For Co2Sn3Pb (Fmm2), find the pressure that gives a lattice parameter b of 8.963 Å, within 0.009 Å. Method PBEsol, program GPAW. Choice of setting is restricted to 0, 2, 4, 6 and 8 GPa.

Start at 0 GPa, giving 9.019 Å. Because pressure usually shortens the lattice parameters and the current value is too high, 2 GPa is tried next. It gives 8.965 Å. This lies within tolerance. No further runs are needed.